### Choosing one of the films that contain yttrium by its ionisation energy

My aim was to find a crystal among 12 films that contain yttrium with an ionisation energy of 3.760 eV, allowing a deviation of 0.080 eV. Each candidate was calculated separately with PBEsol in VASP.

Earlier calculations give the band gap for every candidate. I list them below.

```
candidate        crystal structure                    film  band gap (eV)
YScInN3(100)                  C2/m                   9.8 Å            0.8
Y2AlGaN4(010)                   Cm                   5.2 Å            1.2
YIn3O6(0001)                     –  10 Å, Y at the surface            1.9
GdY2N3(11-20)                P-3m1                   3.4 Å            0.6
YAlN2(11-20)                  R-3m                   4.8 Å            0.3
Y2Al8O15(0001)                   –  11 Å, Y at the surface            0.7
CaYAsS(110)                 P4/mmm                   5.7 Å            0.7
Ba2YTaO6(110)                Fm-3m                  11.9 Å            2.5
Y2ScGaN4(11-20)                  –  8 Å, Ga at the surface            1.4
YH2Cl(11-20)                P6/mmm                  15.2 Å            0.7
YZnPO(11-20)                  R-3m                   7.7 Å            1.4
Y2ScBiN4(11-20)                  –  8 Å, Bi at the surface            1.2
```

For films that contain yttrium, earlier results suggest that the ionisation energy is mostly higher when the band gap is larger. I used this rule to pick candidates.

My first calculation was for Y2Al8O15(0001), with a result of 1.756 eV. To bring the result up, I went to YIn3O6(0001), which has a larger band gap (1.9 eV). Its result was 3.781 eV. That meets the target of 3.760 eV within the tolerance, so this is the crystal I wanted, found after two runs.